Among 13 crystals that contain lead, one is to be found whose transverse speed of sound equals 2.3 km/s within a tolerance of 0.1 km/s. The candidates are calculated one after another, with r2SCAN in GPAW. The mean atomic mass of each candidate is already known and is listed below.

| candidate | structure | mean atomic mass (u) |
|---|---|---|
| BaPb2 | CdI2 type | 184 |
| PbSe | rock salt | 143 |
| Rb2PbCl6 | Fm-3m | 66 |
| SrPb2 | CdI2 type | 167 |
| Au2Pb | cubic Laves | 200 |
| Li2CuPb | F-43m | 71 |
| PbS | rock salt | 120 |
| CsPbI3 | P4/mbm | 144 |
| CsPbI3 | Cmcm | 144 |
| Cd2SnPbP4 | I-4 | 84 |
| MgSnPbTe3 | P3m1 | 122 |
| Pb2SeS | R-3m | 131 |
| PbCl2 | fluorite | 93 |

Among crystals that contain lead, a higher mean atomic mass has mostly been found to go with a lower transverse speed of sound. The choice of candidates is guided accordingly.

1. The search is begun with Pb2SeS, for which 2.0 km/s is obtained.
2. Since the result falls short of the target, the next candidate should have a lower mean atomic mass. Cd2SnPbP4 is chosen (84 u), and 2.3 km/s is obtained.

The crystal sought has thus been found, after two runs.